To find which of 11 crystals that contain silicon reaches a Young's modulus of 190.80 GPa to within 9.00 GPa, candidates were calculated in turn using rev-vdW-DF2 as implemented in CP2K 2026.2.

The table below lists the candidates together with their volume per atom, taken from earlier calculations.

```
candidate    structure  volume per atom (Å³)
SiGe       zinc blende                 22.00
OsSi         CsCl type                 12.91
PtSi2             Pnnm                 16.24
RuSi         CsCl type                 12.71
SnSiO4           F-43m                 22.69
SiGe              R-3m                 22.03
SiSnC2           P-6m2                 17.64
Si3Sn4C             Pm                 23.04
Sc3GaSi          Pm-3m                 24.15
Si2SnC            Fmm2                 19.15
GeSiC2           P-6m2                 15.18
```

The choice was guided by earlier results for crystals that contain silicon, in which a larger volume per atom usually accompanied a lower Young's modulus. For Si2SnC, the first crystal calculated, the Young's modulus is 138.56 GPa. This is too low, so a crystal with a smaller volume per atom is taken next: PtSi2, with a volume per atom of 16.24 Å³. It gives 188.72 GPa. Its result meets the target of 190.80 GPa within the tolerance, which identifies it as the crystal sought.